Among 8 crystals of the CsCl type that contain gold, we seek one whose elastic constant C12 is 11.6 GPa, within 2.0 GPa. Calculations with PET-OMAD-S in UPET check the candidates one at a time.

Past calculations have worked out the volume per atom for each of these crystals. The table below collects them.

```
candidate  volume per atom (Å³)
LuAu                       21.2
CsAu                       36.0
LaAu                       25.9
ScAu                       18.9
BeAu                       12.6
ZnAu                       15.3
MgAu                       17.2
YAu                        22.3
```

Earlier results give a useful hint, at least for crystals of the CsCl type that contain gold. The volumes per atom and elastic constants C12 mostly move in opposite directions. So a candidate with a larger volume per atom likely has a lower elastic constant C12.

For ZnAu, the first candidate, the elastic constant C12 is 127.6 GPa.

That is too high. So the next crystal should have a larger volume per atom. We pick CsAu, with 36.0 Å³. It gives 11.2 GPa.

This crystal is the one that was sought, and the search stops.